Finding among crystals of two elements a crystal with a target bulk modulus

We searched among 12 crystals of two elements for one with a bulk modulus of 175 GPa, within 6 GPa, calculating the bulk modulus of one candidate at a time with GFN1-xTB in tblite. The volume per atom of each candidate was already known from earlier calculations and is listed below.

```
candidate,volume per atom (Å³)
CoSi2 (fluorite),13.68
TaW7 (P2/m),16.73
ZrSe2 (Pca2_1),22.92
GeSn (P-3m1),28.55
Ge7Pb (I-42m),26.08
InP (wurtzite),26.71
GeSn (Pmma),28.30
SiGe (P3m1),23.09
VC (rock salt),8.76
Si5Sn (P2_1/m),23.34
Ru11W (R32),14.31
AlAs (wurtzite),21.69
```

Earlier data on crystals of two elements showed a larger volume per atom mostly paired with a lower bulk modulus. The next candidate was chosen with this in mind.

We began with GeSn (Pmma) and obtained 66 GPa. The last value fell short of the target, so AlAs, with its smaller volume per atom of 21.69 Å³, was calculated next, giving 67 GPa. The value lay below the target, so the search moved to a smaller volume per atom. For CoSi2, with 13.68 Å³, the calculation gave 174 GPa. This crystal fell within the tolerance, so the search was complete after three runs.